Tuning the mean nearest-neighbour distance of MgPbSeS (P-6m2) by biaxial strain in the (0001) plane

Here we look for the biaxial strain in the (0001) plane at which the mean nearest-neighbour distance of MgPbSeS (P-6m2) equals 2.7889 Å, within 0.0010 Å, based on LDA calculations in CP2K 2026.2. Runs are available only at the following settings: -0.8, 0, +0.8 and +1.6 %.

The search starts at 0 %, which gives 2.7788 Å. Going to +0.8 % is the natural next step, because the value is too low and stretching a crystal usually moves its atoms apart. The run at +0.8 % gives 2.7895 Å. This meets the target: +0.8 %, with 2.7895 Å. To hit 2.7889 Å exactly, interpolation between the runs gives a setting of about +0.755 %.